A value of the isotropic strain is looked for at which the pressure of AlN (wurtzite) lies within 0.60 GPa of -14.09 GPa. The calculations are done in the unnamed plane-wave code with PBE. For this question, the settings at which runs can be carried out are +0.6, +1.2, +1.8, +2.4 and +3 %, and no others.

First, the calculation is run at +1.2 %, giving -6.45 GPa. The result obtained so far is too high. This can be corrected by using the fact that compressing the lattice raises the pressure. On that basis +2.4 % is chosen, giving -11.95 GPa. From the last two runs, a straight line gives about +2.87 % for the target. The closest available setting, +3 %, is chosen, and -14.39 GPa is found. The target is therefore met within the tolerance, and the search ends here after three runs.